The search ran over 14 crystals that contain magnesium, looking for a band gap of 3.443 eV within 0.090 eV. Candidates were calculated one after another with LDA+U in SIESTA. All the crystal structures had been relaxed beforehand with PBEsol, and those were the structures the calculations used.

For every candidate the mean atomic mass was on hand from the start, listed in the table below.

| candidate | mean atomic mass (u) |
|---|---|
| Mg2TiSnO6 (R3) | 31.12 |
| Mg4GeSnO8 (P2/m) | 29.75 |
| MgTiO3 (C2/c) | 24.03 |
| MgSiO3 (R32) | 20.08 |
| MgSO4 (Cmcm) | 20.06 |
| Mg4HfSnO8 (P2/m) | 37.32 |
| MgSiO3 (C2/c) | 20.08 |
| Mg4TiSnO8 (P2/m) | 27.98 |
| MgGeO3 (C2/c) | 28.99 |
| MgTi2O5 (Cmcm) | 25.00 |
| MgV2O6 (C2/m) | 24.69 |
| Mg4ZrSnO8 (P2/m) | 31.08 |
| MgTiO3 (R-3) | 24.03 |
| MgHfO3 (Cmce) | 50.16 |

Earlier results for crystals that contain magnesium showed that those with a higher mean atomic mass mostly had a smaller band gap. We used that to guide the choice.

1. We picked MgSiO3 (R32) to start with, and it came out at 5.008 eV.
2. It was too high, so we went for a crystal with a higher mean atomic mass. That was Mg4HfSnO8, at 37.32 u, and it came out at 3.420 eV.

So this was the crystal we had been looking for.